The question here is which pressure gives BeSe (zinc blende) a width of the top valence band of 3.22 eV, to within 0.01 eV. Calculations with PBE, run in the unnamed plane-wave code, are used to answer it. We can perform runs at -1, 0, 0.3, 0.7, 3, 5, 7.5 and 10 GPa, but at no other settings.

A first calculation at 10 GPa returns 3.73 eV.

The value obtained at the extreme setting used first is too high. This leaves only the settings on one side to be examined, beginning with 0.7 GPa, for which the calculation gives 3.24 eV.

A straight line through the last two runs reaches the target at about 0.32 GPa. The nearest available setting is 0.3 GPa, which gives 3.22 eV.

The result lies close enough to the target of 3.22 eV, and the search stops after three runs.